# A screen of antimony-doped crystals by substitution energy

The runs below search 11 antimony-doped crystals for one whose substitution energy is 2.40 eV, allowing 0.10 eV either way. Each run covers one candidate and uses PBEsol in VASP. The table below lists the distance to the site's neighbours of each candidate, taken from earlier calculations.

| candidate | crystal structure | defect | mean distance to neighbours (Å) |
|---|---|---|---|
| Si7Sn | I-42m | Sb-doped, cell of 32 atoms | 2.6002 |
| LaSn3 | Cu3Au type | Sb-doped, cell of 32 atoms | 3.3558 |
| Be3CdSeS3 | P3m1 | Sb-doped, cell of 32 atoms | 2.3584 |
| CaSi | Cmcm | Sb-doped, cell of 32 atoms | 2.7027 |
| ZnS | R3m | Sb-doped, cell of 30 atoms | 2.5421 |
| SrSi2 | P4_332 | Sb-doped, cell of 24 atoms | 2.6667 |
| Co2NiS4 | spinel | Sb-doped, cell of 28 atoms | 2.4658 |
| SnC | P3m1 | Sb-doped, cell of 30 atoms | 2.1632 |
| Ni3Sn2S2 | R-3m | Sb-doped, cell of 28 atoms | 2.7371 |
| KMgF3 | cubic perovskite | Sb-doped, cell of 40 atoms | 2.2302 |
| LaOs4P12 | Im-3 | Sb-doped, cell of 34 atoms | 2.5199 |

Among antimony-doped crystals, earlier results suggest that the substitution energy mostly falls as the distance to the site's neighbours rises. The search uses this to choose the next candidate.

Sb-doped LaOs4P12 is calculated first, with a result of 1.55 eV. Too low, so the next choice is Sb-doped Co2NiS4, whose distance to the site's neighbours is smaller (2.4658 Å). The result is 2.38 eV. This crystal fits the search, and no further candidates are needed.